**Tuning the in-plane stress of GeSe (Pnma) through the biaxial strain in the (001) plane**

For GeSe (Pnma), the biaxial strain in the (001) plane is varied until the in-plane stress reaches -1.76 GPa within 0.20 GPa. Each run is an r2SCAN+rVV10 calculation in VASP 6.6.1. At present, the runs are limited to -3, -1.5, +1.5 and +3 %.

A first calculation at -1.5 % yields -0.83 GPa. The value so far is too high. Since more stretching needs more tensile stress, the next run uses -3 %, which gives -1.85 GPa. With the target of -1.76 GPa met within the tolerance, the search ends. For exactly -1.76 GPa, interpolation between the runs gives a setting of about -2.87 %.